We seek, among 9 crystals of four elements, one whose bulk modulus is 82 GPa within 1 GPa, calculating the bulk modulus of one candidate at a time with PET-MAD-S 1.6 in UPET 0.3.1.

The table lists the mean nearest-neighbour distance of each candidate as obtained in earlier calculations.

| candidate | mean nearest-neighbour distance (Å) |
|---|---|
| In8SbAs6P (Cm) | 2.626 |
| Ca2Mg4AsN3 (Cm) | 2.261 |
| AgPdSnSb (P3m1) | 2.746 |
| Cd4Hg3Te6Se (R3m) | 2.801 |
| Zn5TeSe2S2 (R3m) | 2.402 |
| NaAsTeSe (R3m) | 2.848 |
| BaSrBrN (R3m) | 2.840 |
| Li4La4SiGe5 (Cm) | 2.741 |
| Al3In2Sb2P3 (Cm) | 2.478 |

Trend for crystals of four elements from earlier results: larger mean nearest-neighbour distance, mostly lower bulk modulus. The candidates are chosen accordingly.

First candidate: BaSrBrN, with a bulk modulus of 43 GPa. Since the last result is too low, the next candidate has a smaller mean nearest-neighbour distance: Zn5TeSe2S2, at 2.402 Å, giving 62 GPa. The result falls short of the target. Next: Ca2Mg4AsN3, whose mean nearest-neighbour distance is smaller (2.261 Å). Result: 82 GPa. The result matches the target 82 GPa, so this is the crystal looked for. The search stops after three runs.